# Locating the pressure at which BaZrAl2O6 (P2_1/c) reached the desired density

The search concerned BaZrAl2O6 (P2_1/c): at which pressure would its density be 4.711 g/cm³, within 0.020 g/cm³? It was carried out with PBEsol in VASP. Calculations could be performed at 0, 2.5, 5 and 10 GPa, and at these settings alone.

Starting at 10 GPa, the calculation gave 4.975 g/cm³. The current result was too high. As pressure raises the density, the setting was moved to 5 GPa, where the value came out at 4.802 g/cm³.

A straight line through the two most recent runs met the target at roughly 2.4 GPa. Since 2.5 GPa was the nearest available setting, it was taken next. It gave 4.715 g/cm³. This lay within the tolerance of the target, and the search ended there after three runs.

The runs described above are listed in the table below in the order in which they were carried out.

```
pressure (GPa)  density (g/cm³)
10                        4.975
5                         4.802
2.5                       4.715
```